Calculations with PBE, run in VASP, can tell us at which biaxial strain in the (0001) plane the strain normal to the plane of RuBiO3 (R3c) comes to −1.2 %, within a tolerance of 0.3 %. The calculations can only be carried out at a fixed set of settings, namely -1.6, -0.8, +0.8 and +1.6 %.

A first calculation at +1.6 % yields −2.0 %. The value so far is too low. Since a crystal that is stretched in a plane usually gets thinner across it, the next setting to try is −0.8 %, on the side this points to. It gives 1.2 %.

Drawing a straight line through the two most recent results points to about +1.00 %. We take the closest setting, +0.8 %, and get −1.0 %. This result is within the tolerance, which brings the search to an end.